The question is at which pressure the lattice parameter b of Al3Cu2Rh (Fmm2) reaches 9.34 Å, within 0.05 Å. Calculations with PET-OMat-S in UPET 0.3.1 answer it. Calculations are available only at 0, 2.5, 5 and 10 GPa, so the answer must be chosen from these settings.

The search begins at 0 GPa with a value of 9.55 Å. The value so far is too high. Since pressure usually shortens the lattice parameters, the next run uses 5 GPa, which gives 9.32 Å. This meets the target: at 5 GPa, the value is 9.32 Å, found after two runs.